At which share of Mg replaced by Zn does the band gap of MgO (rock salt) reach 1.6 eV, within 0.2 eV? Calculations with PBE in FLEUR MaX-R8.1 answer this. Relaxation of the structures had been done with PBEsol ahead of these runs. Sampling is restricted to 0, 25, 50, 75 and 100 %, with nothing in between.

At 75 %, the first run gives 1.2 eV.

Since the value is too low and a single run cannot tell the direction, 25 % is tried next, giving 2.3 eV.

A straight line through the last two runs reaches the target at about 57 %. The nearest available setting, 50 %, gives 1.7 eV.

The target of 1.6 eV is met within the tolerance, and the search is complete after three runs.